Which of 8 crystals of space group C2/m that contain phosphorus has a volume per atom of 17.1 Å³, within 0.3 Å³? We calculate the volume per atom for one candidate at a time with r2SCAN in GPAW 26.7.0.

The table below lists the known mean atomic mass for every candidate.

```
candidate	mean atomic mass (u)
NaPSe2	53.0
WP2	81.9
Al3In5P8	56.4
CaHfPd4P4	76.8
LiPSe2	49.0
TaAsP	95.6
AgPSe2	74.2
CaTaPd4P4	77.1
```

Among crystals of space group C2/m that contain phosphorus, a higher mean atomic mass mostly goes with a smaller volume per atom, according to earlier results. The search uses this to choose among the candidates.

First, we calculate Al3In5P8 and obtain 19.4 Å³.

Since the value is too high, the next choice is CaHfPd4P4, with a higher mean atomic mass of 76.8 u. The calculation returns 16.9 Å³.

This crystal is the one the search looks for, so the search ends here.